Locating a prescribed bulk modulus within crystals that contain carbon

We seek, among 16 crystals that contain carbon, a crystal whose bulk modulus is 111 GPa, to within 9 GPa. Candidates are calculated one after another with MACE-MPA-0 in MACE 0.3.16.

Earlier calculations give the formation energy of every candidate. These values are collected in the following table.

```
candidate,formation energy (eV/atom)
Nb6CN2 (P-3m1),-0.70
Mo2Si3C5 (P3m1),0.07
LiNi3C (Pm-3m),-0.10
TaNb2VC4 (R3m),-0.51
TaWSiC (C2/m),-0.19
TaAlWC (R3m),-0.23
TaSnC2 (P-4m2),0.42
TaSi3C4 (P-43m),0.03
Nb3Si4Ge2C5 (Cm),0.05
In6Te2C3S (Cm),0.41
ZrSi3Ge2C2 (Cm),0.03
Ti3NbC4 (R-3m),-0.81
Hf2Ti2CN (P2),-0.95
Hf2CO (R-3m),-1.88
Si2GeC (I-42d),0.20
TaNbC2 (P4/mmm),-0.59
```

Among crystals that contain carbon, a higher formation energy has in earlier results mostly gone together with a lower bulk modulus. The search draws on this tendency. The first candidate is Hf2Ti2CN. Its bulk modulus comes out as 171 GPa. Too high a result points to a crystal with a higher formation energy. The choice is TaNb2VC4, with -0.51 eV/atom. It yields 321 GPa. Contrary to the rule of thumb, TaNb2VC4 takes the result further from the target. Other factors besides the formation energy must play a part. We go on. The next candidate, TaSnC2, has a higher formation energy of 0.42 eV/atom, since the last result was too high. It gives 114 GPa. The result falls within the tolerance around the target. This crystal is therefore the one looked for, found after three runs.